Finding the biaxial strain in the (010) plane at which WAs2 (C2/m) reaches a chosen density

Here I looked for the biaxial strain in the (010) plane that gives WAs2 (C2/m) a density of 10.782 g/cm³, allowing a deviation of 0.010 g/cm³. All runs used PBE in the unnamed plane-wave code. Since the calculations can only be done at -2.4, -1.6, -0.8 and 0 %, the question really comes down to which of these settings gets closest.

A first run at 0 % gives 10.675 g/cm³. The current result is too low, and stretching a crystal usually lowers its density. Putting those two together, the next setting to try was -1.6 %. It gave 10.879 g/cm³. The last two points, joined by a straight line, hit the target at about -0.84 %. The nearest setting to that is -0.8 %, which comes out at 10.781 g/cm³. That is within the tolerance, so the search stops here.